For ScB2 (P6/mmm), I searched for the pressure that brings the lattice parameter c to 3.5060 Å ± 0.0020 Å. All runs used r2SCAN in the unnamed plane-wave code. My runs are restricted to a fixed set of settings, namely 0, 1.5, 3 and 6 GPa.

I started at 0 GPa and obtained 3.5267 Å. So far the result is too high. It is known that pressure usually shortens the lattice parameters. On that basis I continued with 3 GPa, which gave 3.5061 Å. The result lies within the tolerance of the target, so no further runs are needed.